We sought to identify which of 14 crystals of three elements has a volume per atom of 15.62 Å³, to within 0.40 Å³, by calculating the volume per atom of one candidate at a time with PBE in GPAW.

The candidates and their known mean atomic masses are listed in the table below.

```
candidate	structure	mean atomic mass (u)
FeMoP2	P-3m1	53.4
Hf2Ta3C5	C2/m	96.0
MgAl2C2	P-3m1	20.5
NiMoSi	half-Heusler	60.9
LuAlN2	P4/mmm	57.5
AuHgPb8	C222	205.5
Cu2AsF	P-4m2	55.3
Si10GeC	Cm	30.5
HfSi4C5	R3m	35.1
Pt8Si7Ge	Cm	114.4
BiHF2	P4/mmm	62.0
FeTeSe	Pmn2_1	87.5
Pt3IrSi4	I4mm	111.2
Mg2H3F	Imma	11.8
```

The selection relied on a trend seen in earlier results for crystals of three elements, in which a higher mean atomic mass usually accompanies a larger volume per atom. The first candidate, Hf2Ta3C5, gave a volume per atom of 11.71 Å³. With the result below the target, the search moved to Pt8Si7Ge, whose mean atomic mass is higher at 114.4 u, and obtained 15.61 Å³. As the value lies within the tolerance, this is the crystal sought, found after two runs.